### Finding the biaxial strain in the (10-10) plane that gives Ge (P6_3/mmc) a prescribed minimum optical phonon frequency

The question to be answered is at which biaxial strain in the (10-10) plane the minimum optical phonon frequency of Ge (P6_3/mmc) reaches 59.2 cm⁻¹, within 0.4 cm⁻¹. It is answered by calculations with r2SCAN in the unnamed plane-wave code. Calculations can be carried out at the following settings only: 0, +1.2, +2.4 and +3.6 %.

A starting value of 62.3 cm⁻¹ is obtained at +3.6 %. The first run was made at the extreme setting, and the value obtained is too high. Only settings on one side remain, so +1.2 % is taken next. It gives 59.3 cm⁻¹. Since this lies within the tolerance, no further run is needed.